Finding the biaxial strain in the (001) plane at which TiSiC2 (Cm) reaches a target density

This section determines which biaxial strain in the (001) plane brings the density of TiSiC2 (Cm) to 3.59 g/cm³ within 0.01 g/cm³, using PET-OMat-S in UPET. Calculations are available only at -2.4, -1.2, 0, +1.2 and +2.4 %.

The search starts at 0 %, where the result is 3.49 g/cm³. It is known that stretching a crystal usually lowers its density. Given a result that is too low, the search continued with -1.2 %, which gave 3.54 g/cm³. A straight line through the last two runs reaches the target at about -2.4 %. The nearest available setting is -2.4 %, which gives 3.59 g/cm³. With this result inside the tolerance, the search is complete.

The table below lists all runs described above in the order in which they were carried out.

```
strain (%)  density (g/cm³)
0                      3.49
-1.2                   3.54
-2.4                   3.59
```